Which of 12 crystals that contain sodium has a Young's modulus of 38 GPa, within 6 GPa? The Young's modulus is calculated with SevenNet-0 in SevenNet for one candidate at a time.

The formation energy of every candidate is known from previous calculations and is collected in the following table.

```
candidate    structure  formation energy (eV/atom)
KNaSb2O6            R3                      -1.673
NaScF4            R-3m                      -3.508
NaPbO2          P4/mmm                      -1.180
NaAgS             Pnma                      -0.541
NaMg4Sc          F-43m                       0.099
NaSc2AgO4         C2/m                      -2.548
NaLaSn2O6         Imm2                      -2.138
KNaAg2Se2           Cm                      -0.648
Na2MgGeO4         C2/m                      -1.983
Na4Ta3NbO12      Im-3m                      -2.609
NaBiSeS         Pmn2_1                      -0.615
Na3LiTa4O12        R32                      -2.686
```

Earlier results for crystals that contain sodium show that those with a higher formation energy mostly have a lower Young's modulus. This relation guides the choice among the candidates. The search starts with Na4Ta3NbO12, which gives 255 GPa. To bring the value down, a crystal with a higher formation energy is needed. NaMg4Sc, with 0.099 eV/atom, gives 36 GPa. It is thus the crystal that was looked for.